Locating a chosen formation energy among crystals that contain cadmium

Which of 12 crystals that contain cadmium has a formation energy of −1.6844 eV/atom, within 0.0400 eV/atom? To find out, the formation energy is calculated with MACE-MPA-0 in MACE for one candidate at a time. Earlier calculations give the mean nearest-neighbour distance of each candidate, as listed in the following table.

```
candidate	structure	mean nearest-neighbour distance (Å)
MgZn4CdO6	C2	2.0154
Mn2CdSe2S	Imm2	2.5105
Mg2CdO3	P-3m1	2.1817
ZnCdCu2O4	Pmm2	2.0912
CdBi2O6	Pmn2_1	2.1581
Ga2Cd3SnO8	Cm	2.0506
CdSe	wurtzite	2.6965
BeCd5Se3S3	P3m1	2.5002
Cd3Se2S	R3	2.6315
ZnBeCdSe3	P3m1	2.3965
In2CdSiO6	P-6m2	1.9580
BaZnCd2O4	P4/mmm	2.3016
```

Earlier results for crystals that contain cadmium show that those with a larger mean nearest-neighbour distance mostly have a higher formation energy. This trend guides the choice of candidates.

The search starts with ZnBeCdSe3. Its formation energy is −0.6337 eV/atom. Above the target as it is, this result calls for a crystal with a smaller mean nearest-neighbour distance. The choice falls on In2CdSiO6, with 1.9580 Å, which gives −1.6704 eV/atom. Here the target of −1.6844 eV/atom is met, and the crystal in question has been found after two runs.